For Bi4AsIO4 (C2/m), I want the strain along [001] under uniaxial stress that puts the density at 8.903 g/cm³, within 0.008 g/cm³. The runs use r2SCAN in the unnamed plane-wave code. The available settings are -1.5, -0.75, 0, +0.75 and +1.5 %, and I have no runs between them.

My first run is at 0 % and yields 8.984 g/cm³. Because stretching a crystal usually lowers its density and the current value is too high, the next setting to try is +1.5 %. It gives 8.904 g/cm³. This falls within the tolerance, so I ended the search.